Screening crystals of space group Cm for a specified effective electron mass

Among 9 crystals of space group Cm, we seek an effective electron mass of 0.216 mₑ, within 0.009 mₑ. Each trial is one PBE calculation in Quantum ESPRESSO 7.5. Below, band gap for each candidate, taken from earlier calculations.

| candidate | band gap (eV) |
|---|---|
| Ge2TeS | 0.679 |
| MgCdO2 | 1.050 |
| MgZn3Cd3O7 | 0.340 |
| YAlIn2N4 | 0.667 |
| Sc3AlGa2N6 | 2.421 |
| Sc3Zn2InO8 | 2.261 |
| Y3Al3In2N8 | 1.432 |
| Zn2CdSe2S | 0.939 |
| CsK3Se6 | 0.728 |

Earlier results for crystals of space group Cm show that a larger band gap mostly goes with a larger effective electron mass. This guides the choice.

The first candidate is Sc3AlGa2N6, with an effective electron mass of 0.325 mₑ. Too high, so the next pick has a smaller band gap: Sc3Zn2InO8, 2.261 eV, giving 0.331 mₑ. Against the rule of thumb, Sc3Zn2InO8 lands further from the target. Clearly band gap alone does not decide, and we continue. Since the value is too high, Y3Al3In2N8 follows, its band gap being smaller at 1.432 eV. It yields 0.252 mₑ. By a straight line through the last two points, the target needs a band gap near 1.054 eV. MgCdO2, with 1.050 eV, is closest among the rest and yields 0.221 mₑ. This is the crystal sought, found after four runs.